Screening crystals of space group P6_3/mmc by effective hole mass

This entry follows a search among 15 crystals of space group P6_3/mmc for an effective hole mass of 0.68 mₑ, to within 0.07 mₑ. Each candidate was calculated in turn with r2SCAN in VASP 6.6.1.

The band gap of each candidate is known from earlier calculations and listed below.

| candidate | band gap (eV) |
|---|---|
| YInCd2O5 | 1.4 |
| MgWN2 | 1.2 |
| LuAlO3 | 4.2 |
| SrTiO3 | 2.3 |
| ScAgO2 | 2.6 |
| Ba3SrTa2O9 | 4.4 |
| AlInCd2O5 | 0.7 |
| LiGaC | 1.3 |
| Mg4ScAlO7 | 4.2 |
| AlInO3 | 3.0 |
| GaCuS2 | 0.8 |
| Zn4AlGaO7 | 1.7 |
| NaTaO2 | 1.8 |
| SnTe | 0.5 |
| ScTlS2 | 1.2 |

Within crystals of space group P6_3/mmc, the band gap and the effective hole mass have mostly risen together in earlier results: a larger band gap, a larger effective hole mass. That helps decide where to look. A first calculation for ScTlS2 yields an effective hole mass of 0.35 mₑ. Too low, so we looked for a larger band gap. The choice is NaTaO2, whose band gap is 1.8 eV, and the result is 0.66 mₑ. The search is finished: this is the crystal that was sought, found after two runs.